The task is to find which of 8 crystals that contain magnesium has a shear modulus of 22.8 GPa, to within 0.7 GPa. The shear modulus is calculated for one candidate at a time with PET-OMat-S in UPET.

The mean nearest-neighbour distance of each candidate is known from earlier calculations and is listed below.

```
candidate    structure  mean nearest-neighbour distance (Å)
Mg5Cd2Se7         Immm                                 2.77
YMgPt            P-62m                                 2.85
MgZnSe2          I-42d                                 2.52
SrMg2Bi2         P-3m1                                 3.07
MgZn3O4          P-43m                                 1.99
MgPb2Se2S        P-3m1                                 2.90
Mg2Zn2SeS3        P3m1                                 2.41
Mg3Hg       Cu3Au type                                 3.12
```

The selection draws on earlier results for crystals that contain magnesium, in which a larger mean nearest-neighbour distance has mostly been accompanied by a lower shear modulus.

We began with MgZnSe2, which gives 21.1 GPa.

This is below the target, so a crystal with a smaller mean nearest-neighbour distance was chosen next: Mg2Zn2SeS3, whose mean nearest-neighbour distance is 2.41 Å. It gives 22.4 GPa.

That identifies the crystal sought. The search is complete after two runs.